Screening crystals of space group F-43m for a given shear modulus

Among 11 crystals of space group F-43m, a crystal with a shear modulus of 31 GPa is sought, with a tolerance of 3 GPa. Each candidate is calculated in turn, using MACE-MPA-0 in MACE. Earlier calculations give the volume per atom of every candidate. These values are collected in the table below.

| candidate | volume per atom (Å³) |
|---|---|
| Mg4SiGeO8 | 10.1 |
| KLiTi4O8 | 12.1 |
| TiNbCo4 | 12.7 |
| MnCoRuSi | 12.2 |
| TaRhWMo | 15.9 |
| KBaNbPbO6 | 15.0 |
| MgAl4CdS8 | 19.5 |
| Mg4TiSiO8 | 10.3 |
| In2AsP | 28.1 |
| InMo4S8 | 19.0 |
| Mg4TeO7 | 13.7 |

Within crystals of space group F-43m, earlier results show a trend. Those whose volume per atom is larger mostly have a shear modulus that is lower. This trend guides which candidate is taken next.

TiNbCo4 is calculated first. The result is 67 GPa.

Since the result lies above the target, a crystal with a larger volume per atom is taken next: InMo4S8, at 19.0 Å³, which gives 44 GPa.

The result is above the target. The next candidate, MgAl4CdS8, has a larger volume per atom of 19.5 Å³ and gives 33 GPa.

The result meets the target of 31 GPa within the tolerance. This crystal is the one sought, and the search ends after three runs.